At which biaxial strain in the (0001) plane does the volume per atom of HfS2 (CdI2 type) reach 21.6 Å³, within 0.1 Å³? Calculations with MACE-MPA-0+D3(BJ) in MACE answer this. No settings other than -1.5, -1, -0.5 and 0 % are available for runs.

At -1.5 % the result is 21.1 Å³. So far the result is too low, and because stretching a crystal usually gives it more volume, the search moves to -0.5 %: 21.4 Å³. By a straight line through the last two runs, the target lies near +0.17 %. At 0 %, the nearest available setting, the result is 21.6 Å³. This is within the tolerance. The search is complete after three runs.